## Searching crystals that contain magnesium for the desired band gap

The aim here is to find which of 9 crystals that contain magnesium has a band gap of 4.7 eV within 0.1 eV, calculating the band gap with vdW-DF in SIESTA for one candidate at a time. The calculations start from structures that had already been relaxed with PBEsol. For every candidate, the table below gives the mean atomic mass, which was known beforehand.

| candidate | structure | mean atomic mass (u) |
|---|---|---|
| Mg3RuC4 | Immm | 28 |
| MgHfTiO5 | Amm2 | 41 |
| MgZnCu2O4 | Pm | 35 |
| MgCdGe2P4 | I-4 | 51 |
| MgZn2CdO4 | Amm2 | 41 |
| MgAlGaO4 | R3m | 26 |
| MgSiO3 | C2/m | 20 |
| MgZn3O4 | P3m1 | 36 |
| Mg2SiGeN4 | Pc | 26 |

Among crystals that contain magnesium, a higher mean atomic mass has mostly gone along with a smaller band gap in earlier results, which served as a guide in this search. MgCdGe2P4 is taken first, and its band gap comes to 1.5 eV. The value is too low, which points to a crystal with a lower mean atomic mass, and MgZn3O4, whose mean atomic mass is 36 u, yields 1.7 eV. To raise the value, the search moves to a lower mean atomic mass and takes MgAlGaO4 (26 u), which gives 3.2 eV. Since the result lies below the target, the next candidate has a lower mean atomic mass. It is MgSiO3, at 20 u, and it gives 4.8 eV. That matches 4.7 eV within the tolerance, so this crystal is the one being looked for.